## FeCo5 (Cm): shear strain between [001] and [010] required for a target mean nearest-neighbour distance

At what shear strain between [001] and [010] does the mean nearest-neighbour distance of FeCo5 (Cm) come to 2.4124 Å, within 0.0020 Å? This is settled by calculations with PBEsol in VASP. No settings other than 0, +1.8, +3.6 and +5.4 % were accessible to the calculations.

The initial run at +1.8 % yields 2.4240 Å. The value exceeds the target, and the way to go is not yet known. A run at +5.4 % gives 2.4004 Å. By a linear estimate from the last two runs, the target lies at about +3.6 %. The nearest setting, +3.6 %, yields 2.4131 Å. This is close enough to the target, and three runs suffice.

The runs described above are listed below in the order in which they were made.

```
strain (%)  mean nearest-neighbour distance (Å)
1.8                                      2.4240
5.4                                      2.4004
3.6                                      2.4131
```